One of 9 crystals of space group Cmc2_1 with a net spin moment per atom of 1.456 μB, within a tolerance of 0.040 μB, is sought. The candidates are calculated in turn with PBE, using VASP. Earlier calculations provide the mean nearest-neighbour distance for every candidate. These values are collected in the following table.

| candidate | mean nearest-neighbour distance (Å) |
|---|---|
| NiO | 1.9190 |
| Co3Ru | 2.4906 |
| Co3Rh | 2.5149 |
| CoO | 1.9349 |
| BaCuF4 | 2.1226 |
| BaMnF4 | 2.1971 |
| MnS | 2.3684 |
| BaNiF4 | 2.1150 |
| TaVO4 | 1.9383 |

For crystals of space group Cmc2_1, a larger mean nearest-neighbour distance has mostly been found to go with a larger net spin moment per atom in earlier results, and the choice of the next candidate is guided accordingly.

The calculation is first performed for BaNiF4, yielding a net spin moment per atom of 0.333 μB.

This result is too low, so a crystal with a larger mean nearest-neighbour distance is taken next: Co3Rh, with a mean nearest-neighbour distance of 2.5149 Å. It gives 1.446 μB.

The result lies within the tolerance of the target, so this is the crystal that was looked for, and the search is concluded after two runs.